### Finding a crystal with a given shear modulus among crystals of four elements

Goal: one of 10 crystals of four elements with a shear modulus of 17.03 GPa, within 4.00 GPa. Candidates are calculated singly with PET-OMat-S in UPET 0.3.1.

I list below the known volume per atom of the candidates, as obtained in earlier calculations.

| candidate | volume per atom (Å³) |
|---|---|
| Sr2CrAgO4 (P4/mmm) | 14.94 |
| TiAl5WMo (P4/mmm) | 15.61 |
| SrFeRu2O6 (Fm-3m) | 12.08 |
| CoNi3PdPt3 (Pmm2) | 13.35 |
| TiNbMoC2 (R3m) | 12.28 |
| Zr2Hf4C5N (Pm) | 12.57 |
| ZrHfAlPd (F-43m) | 18.66 |
| Ga3In2As3P2 (Cm) | 24.74 |
| Co3PtSnS2 (R-3m) | 15.03 |
| Cu2HgGeTe4 (I-42m) | 29.56 |

Earlier results for crystals of four elements show that those with a larger volume per atom mostly have a smaller value of shear modulus. I use this to choose the next candidate.

For TiNbMoC2, the first candidate, the shear modulus comes out as 113.79 GPa. The result is above the target. Next is Ga3In2As3P2, with a larger volume per atom of 24.74 Å³, which gives 34.84 GPa. Drawing a straight line through the last two points, I expect the target near a volume per atom of 27.55 Å³. I take Cu2HgGeTe4, at 29.56 Å³ the nearest one left, and get 18.43 GPa. This is the crystal I was looking for, so the search ends here.